The question was which of 10 crystals of space group P4/mmm that contain copper has a longitudinal speed of sound of 5.7 km/s, to within 0.1 km/s. I calculated the longitudinal speed of sound for one candidate at a time with PBEsol in Quantum ESPRESSO. We already have the mean atomic mass for all of them, as listed here.

```
candidate  mean atomic mass (u)
Al2NiCu                      44
Al2CuIr                      77
ZnNiCu2                      63
Ti2AlCu                      47
CuPt                        129
Ta2Cu                       142
TaCu2Ir                     125
NiCu                         61
AlCuPt2                     120
Al2CuRh                      55
```

Earlier results for crystals of space group P4/mmm that contain copper show that those with a higher mean atomic mass mostly have a lower longitudinal speed of sound, and I used that to guide the choice. I started with Al2CuRh, which came out at 6.1 km/s. Being above the target, this pointed towards a higher mean atomic mass, so I took Al2CuIr next, with a mean atomic mass of 77 u, and got 5.4 km/s. A linear estimate from the last two points suggests a mean atomic mass of roughly 68 u. The closest remaining candidate is ZnNiCu2 at 63 u, which gave 5.5 km/s. Too low, so I moved to a crystal with a lower mean atomic mass, namely NiCu (61 u), which gave 5.7 km/s. So this is the crystal in question, and the search ended after four runs.